Among 12 crystals that contain gallium, a crystal is sought whose band gap is 1.314 eV ± 0.090 eV. Candidates are calculated one by one with vdW-DF-C09 in SIESTA. All calculations use structures previously relaxed with PBE. The mean atomic mass of each candidate is already known and is listed below.

\begin{tabular}{lr}
\hline
candidate & mean atomic mass (u) \\
\hline
AlGaO3 (C2/m) & 28.94 \\
Al5GaSb4AsP (Pm) & 66.46 \\
Al5GaSb3As2P (Pm) & 62.56 \\
GaNi2As (Pmc2\_1) & 65.51 \\
Nb2GaAsS4 (P-3m1) & 57.34 \\
Ga2PdPt5 (I4/mmm) & 152.66 \\
Ga3InO6 (Cm) & 42.00 \\
Zn2Al3GaO8 (Cm) & 29.24 \\
GaInN2 (Ima2) & 53.14 \\
GaInSe2 (P4/mmm) & 85.62 \\
GaInN2 (P-4m2) & 53.14 \\
Al5GaInAs7 (Cm) & 60.28 \\
\hline
\end{tabular}

Earlier results for crystals that contain gallium show that those with a higher mean atomic mass mostly have a smaller band gap. This guides the choice of the next candidate.

Run 1: Al5GaSb4AsP, 0.467 eV.

The result falls short of the target. The next candidate has a lower mean atomic mass: Ga3InO6 (42.00 u), giving 1.168 eV.

From a straight line through the two latest results, the mean atomic mass sought is about 36.91 u, so Zn2Al3GaO8, whose mean atomic mass of 29.24 u is nearest among those remaining, is calculated next. It gives 2.246 eV.

For the target of 1.314 eV, the results so far and the search rule place the mean atomic mass of the wanted crystal between 29.24 u and 42.00 u. None of the untried candidates falls within these bounds. The nearest value found was 1.168 eV, for Ga3InO6.